Screening crystals that contain hafnium for a target transverse speed of sound

To identify which of 15 crystals that contain hafnium has a transverse speed of sound of 3.6 km/s, within 0.1 km/s, candidates are calculated singly with SevenNet-0 in SevenNet. The table lists the mean nearest-neighbour distance of the candidates, as obtained in earlier calculations.

```
candidate,mean nearest-neighbour distance (Å)
HfNbFe4 (F-43m),2.59
Hf2TiN2 (R3m),2.21
HfSiSn2O8 (Immm),1.92
Hf3TaW2N6 (P-6),2.14
Na2Hf3Cl8 (R-3m),2.63
Ba8ZrHfO12 (R-3),2.38
HfTi2C3 (Immm),2.19
HfTaC (R3m),2.23
HfSi2GeO8 (P-1),1.83
ZrHfWMo3 (R3m),2.84
ZrHfSnO6 (P3m1),2.21
Hf4WC5 (R-3m),2.28
ZrHfSnSe6 (P3m1),2.79
HfFePb (P-62m),2.75
Hf3VC4 (Pm-3m),2.28
```

As a guide, earlier data on crystals that contain hafnium show that the transverse speed of sound is mostly lower for those whose mean nearest-neighbour distance is larger. The search starts with ZrHfWMo3, which gives 1.8 km/s. With the result too low, the search turns to a smaller mean nearest-neighbour distance. Hf4WC5, with 2.28 Å, gives 3.0 km/s. A straight line through the last two results puts the target at a mean nearest-neighbour distance of about 2.00 Å. Of the remaining candidates, HfSiSn2O8 comes nearest (1.92 Å) and gives 3.6 km/s. This matches the target within the tolerance, so this crystal is the one sought.